For Co2CuRu (Cm), the question is which biaxial strain in the (100) plane gives a density of 10.100 g/cm³, within 0.030 g/cm³. Calculations with SevenNet-0, run in SevenNet 0.13.0, are used to answer it. For this question, results exist at -3, -1.5, 0, +1.5 and +3 % only.

At 0 %, the starting point, the result is 9.822 g/cm³.

Because stretching a crystal usually lowers its density, a result that is too low tells us which side to search on. The next run uses -1.5 % and gives 9.960 g/cm³.

From the last two runs, a linear estimate places the target at roughly -3.0 %. The next run is at -3 %, the closest available setting, and yields 10.111 g/cm³.

This is close enough to 10.100 g/cm³ to stop, after three runs in total.